Data on W2SeS3 (Cm): change in volume per atom versus pressure

The search described below seeks the pressure at which W2SeS3 (Cm) has a change in volume per atom of −3.5 %, within 0.2 %, with every run done with PET-OMat-S+D3(BJ) in UPET. Runs are available at 1, 2, 3 and 4 GPa and at no other settings, which means the setting in question can only be one of these.

The first run, at 4 GPa, gives −6.1 %. With the first run placed at an extreme setting and its result too low, the remaining choices all lay on one side of it. The search therefore continued with 3 GPa, and the result there was −4.9 %. A linear estimate from the last two results places the target near 1.8 GPa. The closest setting available is 2 GPa, where the value is −3.6 %. The result is within the tolerance of the target, which concludes the search.

The table below lists every run described above, in the order in which it was carried out.

```
pressure (GPa),change in volume (%)
4,-6.1
3,-4.9
2,-3.6
```